We seek the thickness of a film with (110) faces at which the band gap of CdS (zinc blende) comes to 1.317 eV, within 0.020 eV. Each run is a calculation with PBEsol in the unnamed plane-wave code. Only the settings 6.2, 10.3, 14.4 and 18.5 Å can be computed.

A first calculation at 14.4 Å gives 1.407 eV. With the value above the target, a probe at 6.2 Å follows. It returns 1.748 eV. This moved the result further from the target. The opposite side is tried next, at 18.5 Å, with a result of 1.316 eV. This meets the target of 1.317 eV within the tolerance. The search stops after three runs.

All of these runs are collected in the following table. They appear in the order in which they were carried out.

```
thickness (Å)	band gap (eV)
14.4	1.407
6.2	1.748
18.5	1.316
```